Below, the pressure is varied for Ge2SeS (R-3m) until its mean nearest-neighbour distance lies within 0.001 Å of 2.682 Å. The calculations were done in VASP 6.6.1 with PBEsol. Calculations are available only at the following settings: 0, 0.5, 1 and 2 GPa.

The first run, at 0 GPa, gives 2.705 Å. The value so far is too high. Since pressure usually brings the atoms closer together, the next run moves to 1 GPa, which gives 2.693 Å. A straight line through the two latest points meets the target at roughly 1.92 GPa, so the next run is at the nearest available setting, 2 GPa. It yields 2.681 Å. The result lies within the tolerance, and no further runs are needed.